Here there are 12 crystals of space group R3 that contain chlorine, and the goal is the one whose band gap comes to 0.96 eV, within 0.06 eV. Each candidate is calculated separately with rev-vdW-DF2, using VASP 6.6.1. From earlier calculations we already know the formation energy of each candidate, which is listed here:

| candidate | formation energy (eV/atom) |
|---|---|
| MnPbCl6 | -1.113 |
| MnSiCl6 | -1.168 |
| CrCoBr3Cl3 | -0.931 |
| LiAuMoCl6 | -0.997 |
| Cr2Cl3F3 | -1.899 |
| CrCoCl6 | -1.039 |
| MnGeCl6 | -1.009 |
| CdSiCl6 | -1.173 |
| CrNiBr3Cl3 | -0.867 |
| CrNiCl6 | -0.956 |
| CuAuReCl6 | -0.520 |
| MnSnCl6 | -1.127 |

Earlier results for crystals of space group R3 that contain chlorine show that a higher formation energy mostly goes with a smaller band gap, and we use that to pick the next candidate. Beginning with MnPbCl6, we get a band gap of 1.18 eV. The result is too high, so a crystal with a higher formation energy comes next: MnGeCl6, with a formation energy of -1.009 eV/atom. It gives 0.75 eV. A straight line through the last two results puts the target at a formation energy of about -1.060 eV/atom. Among the candidates left, CrCoCl6 comes nearest with -1.039 eV/atom, and it gives 1.01 eV. This is the one we wanted, and the search ends after three runs.